The question addressed here is which biaxial strain in the (001) plane yields an in-plane stress of −3.50 GPa for Ta (P4_2/mnm), within 0.30 GPa. It is answered by EAM calculations in LAMMPS 22 Jul 2025. The set of settings for which runs are possible is limited to -1, -0.5, +0.5 and +1 %.

At +1 %, a value of 3.25 GPa is obtained. Because more stretching needs more tensile stress, and the current value is too high, the search was moved to −0.5 %. There, −1.68 GPa was obtained. Assuming a linear dependence between the last two points, the target would be reached at about −1.05 %. At −1 %, the nearest setting available, −3.44 GPa is obtained. Since the deviation from −3.50 GPa is within the tolerance, this setting was accepted and the search was terminated after three runs.